# Matching a wanted density within crystals of two elements

Target: density of 8.01 g/cm³ ± 0.20 g/cm³ among 15 crystals of two elements. Candidates are calculated one by one with rev-vdW-DF2 in VASP.

The mean atomic mass is already known for every candidate:

| candidate | structure | mean atomic mass (u) |
|---|---|---|
| CuTe | Pmmn | 96 |
| GeH | P-3m1 | 37 |
| PtTe2 | CdI2 type | 150 |
| GaS | P6_3/mmc | 51 |
| Sb2O3 | Fd-3m | 58 |
| BN | R3m | 12 |
| ScF3 | ReO3 type | 25 |
| PbSe | rock salt | 143 |
| V2O5 | Pmmn | 26 |
| RhO2 | fluorite | 45 |
| TaS2 | CdI2 type | 82 |
| FeO | rock salt | 36 |
| TiPd | CsCl type | 77 |
| Ag2O | Pn-3m | 77 |
| MoTe2 | P2_1/m | 117 |

In earlier results for crystals of two elements, mean atomic mass and density mostly rise together: a higher mean atomic mass goes with a higher density. The next candidate is chosen on that basis.

1. First candidate: BN, density 2.35 g/cm³.
2. To bring the value up, MoTe2 is chosen for its higher mean atomic mass (117 u). Result: 7.62 g/cm³.
3. Too low. PbSe, whose mean atomic mass is 143 u, is higher in mean atomic mass and gives 8.10 g/cm³.

This crystal meets the target within the tolerance. The search stops here.